# On the choice of share of Si replaced by Ge that gives Si5SnN8 (Pm) a desired longitudinal speed of sound

The question here is at which share of Si replaced by Ge the longitudinal speed of sound of Si5SnN8 (Pm) reaches 8.126 km/s, within 0.060 km/s, and calculations with HSE06 in the unnamed plane-wave code are used to answer it. The search is confined to the settings 40, 60, 80 and 100 %, since these are the only ones at which a run can be made.

Starting at 60 %, one obtains 8.023 km/s.
The value so far lies below the target, but one run alone does not reveal the direction in which to move, so a second is made at 40 %, giving 8.302 km/s.
The search ends without a setting that meets the tolerance. The neighbouring settings 40 % and 60 % give results on either side of 8.126 km/s, but neither lies close enough to it. The nearer of the two is 60 %, with 8.023 km/s, and a straight line between the two results reaches 8.126 km/s at about 53 %.